## Screening crystals of space group R3m for a target minimum optical phonon frequency

In this exercise we look among 12 crystals of space group R3m for one with a minimum optical phonon frequency of 26 cm⁻¹, within 5 cm⁻¹. The minimum optical phonon frequency is calculated for one candidate at a time with PBEsol in VASP.

The table below lists the bulk modulus of every candidate, taken from earlier calculations.

| candidate | bulk modulus (GPa) |
|---|---|
| MnCdTeSe | 47 |
| Al2GaIn2Sb5 | 48 |
| VWN | 316 |
| Al3B2As3P2 | 92 |
| CdPbSeS | 67 |
| Ga3In2As4P | 65 |
| TiSiC2 | 189 |
| AlCdPS | 74 |
| GeSn2N4 | 188 |
| GeSe | 50 |
| MgCdS2 | 60 |
| Li3VTe3S | 10 |

We can guide the search with a trend seen in earlier results for crystals of space group R3m: where the bulk modulus is higher, the minimum optical phonon frequency is mostly higher as well.

The calculation for MgCdS2, our first candidate, yields 58 cm⁻¹. The result lies above the target. Following the rule of thumb, we pick a crystal whose bulk modulus is lower, namely MnCdTeSe (47 GPa), and obtain 34 cm⁻¹. Too high. A crystal with a lower bulk modulus should bring us closer, so we try Li3VTe3S with 10 GPa, which gives 24 cm⁻¹. The search among the crystals is complete, since this one meets the target of 26 cm⁻¹.